Screening of crystals of space group P-42m for a target maximum atomic spin moment

Among 9 crystals of space group P-42m, one with a maximum atomic spin moment of 3.0 μB, within 0.1 μB, was sought. The maximum atomic spin moment was calculated for one candidate at a time with VASP at the PBE level. For each candidate, the mean nearest-neighbour distance was determined in earlier calculations. These values are listed in the following table.

| candidate | mean nearest-neighbour distance (Å) |
|---|---|
| Hf2TiNbO8 | 1.973 |
| Li7MnAs4 | 2.481 |
| Ga2CoTe4 | 2.592 |
| MnAg7As4 | 2.572 |
| NaLi2CuMoSe4 | 2.538 |
| Mg7MnAs4 | 2.646 |
| Mn4H5 | 1.770 |
| Ga2FeTe4 | 2.623 |
| Hf2TiVO8 | 1.914 |

Earlier results for crystals of space group P-42m show that those with a larger mean nearest-neighbour distance mostly have a larger maximum atomic spin moment. This is used to guide the choice of candidates.

For Hf2TiNbO8, calculated first, the result was 0.7 μB. A result below the target was obtained, so Mg7MnAs4 was selected, having a larger mean nearest-neighbour distance of 2.646 Å. The calculation gave 3.4 μB. A linear estimate from the last two results indicated a mean nearest-neighbour distance of about 2.546 Å. The nearest remaining candidate, NaLi2CuMoSe4 (2.538 Å), yielded 1.4 μB. A linear estimate from the last two results placed the target at a mean nearest-neighbour distance of about 2.624 Å. The nearest candidate left was Ga2FeTe4 (2.623 Å), which gave 3.1 μB. The target of 3.0 μB is thus met within the tolerance, and the search is concluded after four runs.